## Finding the shear strain between [100] and [010] that gives TiSi (Pnma) a chosen mean nearest-neighbour distance

At which shear strain between [100] and [010] does the mean nearest-neighbour distance of TiSi (Pnma) equal 2.4665 Å, within 0.0010 Å? Calculations with PBE in VASP settle it. Only 0, +1.2, +2.4 and +3.6 % can be used. Other settings are not available for runs.

First run: at 0 %, the value is 2.4865 Å. Run one sat at the edge of the available settings. It came out too high. The remaining candidates all lie on one side. Next is +1.2 %. Its value is 2.4846 Å.

The target is still ahead in the same direction. The next setting is +3.6 %. It yields 2.4661 Å. The target is met. The search ends here, after three runs. Interpolated between the runs, the value would be exactly 2.4665 Å at about +3.55 %.

The runs above are summarized in the table below. They are listed in the sequence in which they were run.

```
strain (%),mean nearest-neighbour distance (Å)
0,2.4865
1.2,2.4846
3.6,2.4661
```